This study seeks the biaxial strain in its plane that brings the film height of TiSeS (single layer) to 2.653 Å, within 0.005 Å, by means of GFN1-xTB calculations with tblite 0.8.0. In the present work, only the settings 0, +1, +2 and +3 % were accessible to calculation.

At 0 %, the first result is 2.697 Å. A result that is too high at the outermost setting leaves only one direction open. The subsequent run therefore used +1 %, for which the value was 2.669 Å.

The straight line through the preceding two runs meets the target at roughly +1.6 %. At the nearest available setting, +2 %, the result is 2.642 Å. The search concludes without a suitable setting. Between the neighbouring settings +1 % and +2 % the result passes through the target of 2.653 Å, yet neither value is within the tolerance. Of the two, +2 % comes closest, with 2.642 Å, and a linear estimate places the target at roughly +1.6 %.

A summary of all runs, arranged in the order in which they were made, is provided below.

\begin{tabular}{lr}
\hline
strain (\%) & height (Å) \\
\hline
0 & 2.697 \\
1 & 2.669 \\
2 & 2.642 \\
\hline
\end{tabular}